Which of 11 films that contain tin has a surface energy of 0.72 J/m², within 0.04 J/m²? To answer this, the surface energy is calculated for one candidate at a time with PBE in VASP 6.6.1. Previous calculations give the mean nearest-neighbour distance for each of the candidates. These values are set out in the table that follows.

| candidate | crystal structure | film | mean nearest-neighbour distance (Å) |
|---|---|---|---|
| ZnSnO3(0001) | R-3 | 19.1 Å | 2.03 |
| CdSnO3(100) | C2/m | 5.8 Å | 2.12 |
| GeSn(11-20) | NiAs type | 4.1 Å | 2.91 |
| HfSnO4(010) | Cmmm | 10.3 Å | 2.04 |
| SnPbTeSe(11-20) | R3m | 8.9 Å | 2.87 |
| WSn2(0001) | P6_222 | 5.0 Å | 2.77 |
| CdSnSb2(11-20) | R3m | 4.7 Å | 2.79 |
| PtSn4(001) | Ccce | 6.5 Å | 2.67 |
| Ti2SnC(11-20) | P6_3/mmc | 6.3 Å | 2.26 |
| SnPbSe2(100) | P4/nmm | 8.7 Å | 2.84 |
| SnPb2SeS2(010) | Cm | 8.5 Å | 2.74 |

Earlier results for films that contain tin show that those with a larger mean nearest-neighbour distance mostly have a lower surface energy. This trend, which holds for films that contain tin, guides the choice of candidates. Beginning with CdSnSb2(11-20), the result is 0.27 J/m². That falls short, so the next candidate is PtSn4(001), with a smaller mean nearest-neighbour distance of 2.67 Å. The calculation gives 0.56 J/m². The value is too low. A crystal with a smaller mean nearest-neighbour distance is taken next, Ti2SnC(11-20) (2.26 Å), and gives 2.02 J/m². Summary of the unsuccessful search: according to the rule used and the results to date, the required mean nearest-neighbour distance lies between 2.26 Å and 2.67 Å. No candidate left untried falls in that range. Closest value: 0.56 J/m², obtained for PtSn4(001).